## Density of TiAlBi2O6 (P4/mmm) tuned by pressure

Task: find the pressure at which the density of TiAlBi2O6 (P4/mmm) reached 8.42 g/cm³, within 0.02 g/cm³. Calculations were run with PBE in Quantum ESPRESSO. Runs were possible only at 0, 3, 6 and 9 GPa.

First run at 0 GPa: 8.29 g/cm³. So far the result was too low. It is known that pressure raises the density. On that basis 3 GPa was chosen next. It gave 8.43 g/cm³. This result was close enough to the target of 8.42 g/cm³, within the tolerance, and the search was finished.